This search concerns VSeS (single layer): which biaxial strain in its plane gives a maximum atomic spin moment of 0.61 μB, within 0.01 μB? Each run is a PBE calculation in VASP 6.6.1. We can only run the calculations at -0.5, 0, +0.5 and +1 %.

We start at +1 % and get 0.63 μB. The value from the first run, made at the extreme setting, is too high. With only one direction left, we take +0.5 % next. The result is 0.58 μB. We end the search without a match. The neighbouring settings +0.5 % and +1 % bracket the target of 0.61 μB, yet both miss the tolerance. +1 % comes closest, giving 0.63 μB, and a linear estimate puts the target at about +0.80 %.